Search among crystals with the spinel structure for a crystal with a specified band gap

From 9 crystals with the spinel structure, a crystal with a band gap of 1.10 eV, within 0.05 eV, was sought. Each candidate was calculated individually with PW91 in SIESTA. The geometries used here were taken from earlier relaxations with PBE. Known values of the mean atomic mass for all candidates were as follows.

```
candidate	mean atomic mass (u)
CoRh2O4	46.96
MgCr2Se4	63.45
Sc2MnS4	39.01
Y2MgSe4	74.00
MgIn2Se4	81.40
Mn2CdS4	50.08
MgSc2Se4	61.44
Lu2MgSe4	98.59
Mn2ZnS4	43.36
```

For crystals with the spinel structure, previous results indicated that a higher mean atomic mass was mostly accompanied by a larger band gap. This trend was used to choose the next candidate.

The search began with Sc2MnS4, which gave 0.67 eV. The result was too low, so a crystal with a higher mean atomic mass was chosen next: MgSc2Se4, with a mean atomic mass of 61.44 u. It gave 1.12 eV. This value agreed with the target of 1.10 eV within the tolerance, and the crystal was taken as the one sought.